At which thickness of a film with (010) faces does the minimum direct gap of Mg4TeSe3 (Cm) come to 2.523 eV, within 0.020 eV? Calculations with PBEsol in VASP 6.6.1 answer the question. For this question, the data set offers runs at 4.3, 6.5, 8.6 and 10.8 Å and nowhere else.

Starting at 6.5 Å, the calculation gives 2.647 eV. The result exceeds the target. To learn which way to move, we add a run at 8.6 Å and get 2.605 eV. The value moves toward the target without reaching it. We continue to 10.8 Å and obtain 2.528 eV. With this result inside the tolerance, the search is complete.

All runs mentioned above appear in the table below, from first to last.

| thickness (Å) | minimum direct gap (eV) |
|---|---|
| 6.5 | 2.647 |
| 8.6 | 2.605 |
| 10.8 | 2.528 |